Finding the pressure at which CuSn (NiAs type) reaches a target lattice parameter c

Goal: find the pressure that gives CuSn (NiAs type) a lattice parameter c of 4.9891 Å, to within 0.0050 Å. Method: SevenNet-l3i5 in SevenNet. Runs are possible only at 0, 2, 4 and 6 GPa.

First run: 0 GPa. Result: 5.0598 Å.

We try 4 GPa next, because the value is too high and pressure usually shortens the lattice parameters. The run gives 4.9873 Å.

The result lies within the tolerance, so the search is over.